Calculations with PBEsol in the unnamed plane-wave code were used to determine the uniaxial strain along z at which Be2C (Fm-3m) attains a shortest interatomic distance of 1.871 Å, within 0.001 Å. Within this study, runs can be made at -2, 0, +0.5 and +1.5 % and at no other setting.

A first calculation at 0 % results in 1.867 Å.

At this stage the result was too low. It is known that stretching a crystal usually moves its atoms apart, so +1.5 % was chosen next, giving 1.876 Å.

The linear estimate from the last two runs is about +0.67 %. Choosing the nearest setting, +0.5 %, gives 1.870 Å.

Since this result is within the tolerance, no further runs were needed. In total, the search took three runs.